## Pressure needed for a chosen density in LaCdCuAu (F-43m)

I want the pressure at which the density of LaCdCuAu (F-43m) reaches 10.326 g/cm³, within 0.050 g/cm³. I calculate it with SevenNet-l3i5 in SevenNet 0.13.0. The available settings are 0, 2, 4, 6 and 8 GPa, and nothing in between.

I begin with 4 GPa and get 10.080 g/cm³.

Current result: too low. Because pressure raises the density, the next setting is 6 GPa. It gives 10.292 g/cm³.

That is within the tolerance, so I stop here.